## Choosing the biaxial strain in the (001) plane that gives ScAg (CsCl type) a wanted strain normal to the plane

This search concerns ScAg (CsCl type) and its strain normal to the plane. The target is -0.913 %, with a tolerance of 0.200 %. The setting to vary is the biaxial strain in the (001) plane, and the runs use PET-OMat-S in UPET. We can run calculations at the following settings only: -1, -0.5, +0.5 and +1 %.

The search starts at +1 %. The result is -1.541 %. The current value is too low. From physics, a crystal that is stretched in a plane usually gets thinner across it. The search therefore moves to -0.5 %. This run gives 0.801 %.

The last two runs define a straight line. That line meets the target at about +0.60 %. The next run is at the nearest available setting, +0.5 %, and gives -0.781 %. The result falls inside the tolerance. The search is complete.